For Zr3Ge3N8 (R3) I look for the biaxial strain in the (0001) plane that brings the volume per atom to 13.005 Å³ within 0.040 Å³. The runs are r2SCAN calculations done in VASP 6.6.1. Calculations can be done at -2, -1, 0, +1 and +2 % and at no other settings.

A first calculation at +2 % yields 13.178 Å³. Because stretching a crystal usually gives it more volume, a value that is too high tells me which side to search. I choose 0 % and obtain 12.796 Å³. The linear estimate through the last two points is +1.1 %. Taking the nearest available setting, +1 %, I obtain 13.001 Å³. With this value inside the tolerance, the search is complete after three runs.